Finding the strain along [11-20] under uniaxial stress at which LiNbS2 (P6_3/mmc) reaches a target mean nearest-neighbour distance

The goal is a mean nearest-neighbour distance of 2.484 Å for LiNbS2 (P6_3/mmc), within 0.001 Å, by adjusting the strain along [11-20] under uniaxial stress. The runs below were done with PBEsol in GPAW. Of all the settings one might want, only -3.6, -2.4, -1.2 and 0 % can actually be computed.

Starting at 0 %, the calculation gives 2.491 Å. Here it helps to recall that stretching a crystal usually moves its atoms apart. The value is currently too high, so the next run uses -1.2 % and gives 2.484 Å. That falls within the tolerance around the target, which ends the search.